### Setting the biaxial strain in the (100) plane to match a wanted minimum direct gap for TaAlO4 (Cmmm)

At what biaxial strain in the (100) plane does TaAlO4 (Cmmm) reach a minimum direct gap of 4.022 eV, to within 0.010 eV? To find out, we run GLLB-SC calculations in GPAW at several settings. Structure relaxation was done in an earlier step, using PBE. The set of settings that can be run is fixed to -1, 0, +1 and +2 %.

To begin, we calculate at 0 %. The result is 4.117 eV. This is too high. To find out which way the value moves, we make a second run at −1 % and get 4.025 eV. This meets the target within the tolerance. The search took two runs in total.